Matching a required ionisation energy within films that contain beryllium

The task is to identify which of 9 films that contain beryllium reaches an ionisation energy of 7.1 eV within 0.1 eV. Calculations with PBEsol in Quantum ESPRESSO treat one candidate at a time. Earlier calculations provide the mean nearest-neighbour distance for all candidates. These values are collected below.

| candidate | crystal structure | film | mean nearest-neighbour distance (Å) |
|---|---|---|---|
| BeTe(110) | zinc blende | 6.0 Å | 2.382 |
| Zn3BeSeS3(11-20) | R3m | 9.4 Å | 2.215 |
| ZnBeHgTe3(010) | Cm | 4.3 Å | 2.463 |
| BeO(10-10) | wurtzite | 18.7 Å | 1.616 |
| ZnBeO2(110) | I-42d | 4.5 Å | 1.641 |
| BeCdSeS(11-20) | R3m | 5.8 Å | 2.180 |
| Be2Cd3TeS4(100) | I-4m2 | 7.7 Å | 2.274 |
| Zn2BeS3(11-20) | P3m1 | 3.7 Å | 2.124 |
| ZnBe3Se2S2(11-20) | R3m | 9.0 Å | 2.133 |

Among films that contain beryllium, a larger mean nearest-neighbour distance mostly goes with a smaller value of ionisation energy, according to earlier results. The search makes use of this. The search starts with ZnBe3Se2S2(11-20), whose ionisation energy comes out as 5.8 eV. This result is too low, so the next candidate has a smaller mean nearest-neighbour distance: BeO(10-10), with 1.616 Å. It gives 7.1 eV. With this result the search for a crystal matching 7.1 eV is complete.